### Search for a wanted density among crystals that contain fluorine

Which of 13 crystals that contain fluorine has a density of 2.8 g/cm³, within 0.3 g/cm³? To answer this, the density is calculated with PBE in the unnamed code for one candidate after another.

Below is a table of the candidates and their known mean atomic mass.

```
candidate	structure	mean atomic mass (u)
InAg2F5	P6/mmm	53.19
ZnPbF	Pmmn	97.19
La3F	Fm-3m	108.93
TaF4	Pbam	51.39
YAl3F7	P-6m2	27.53
MgF2	Imm2	20.77
WBrF4	Cmmm	56.62
TeS2F2	P6mm	45.94
GdIrF	P4/nmm	122.82
Li3F	P-62m	9.95
WF2	fluorite	73.95
Li4F	Pm-3m	9.35
TaCl3F	Cm	61.26
```

Among crystals that contain fluorine, a higher mean atomic mass has mostly gone together with a higher density in earlier results, and the search uses this to choose the next candidate.

The search begins with GdIrF. Its density is 11.0 g/cm³. That is too high. A candidate with a lower mean atomic mass is needed, so YAl3F7 (27.53 u) comes next and gives 2.4 g/cm³. The result is below the target. We therefore move to a crystal with a higher mean atomic mass, namely TeS2F2 (45.94 u), which gives 3.0 g/cm³. This is the crystal the search was looking for.